This section determines the biaxial strain in the (010) plane that brings the volume per atom of Ni4Si3Ge (Pm) to 12.432 Å³, to within 0.008 Å³, using MACE-MPA-0 as implemented in MACE 0.3.16. Calculations are available only at the settings -3.6, -2.4, -1.2 and 0 %.

The search begins at 0 %, where the result is 12.470 Å³. It is established that stretching a crystal usually gives it more volume. Since the value so far is too high, the search moved to -2.4 %, where the calculation gave 12.378 Å³. The last two results, joined by a straight line, point to about -1.0 %. Since the nearest available setting is -1.2 %, the next run is made there. It gives 12.427 Å³. That result is within the tolerance, and the search is complete after three runs.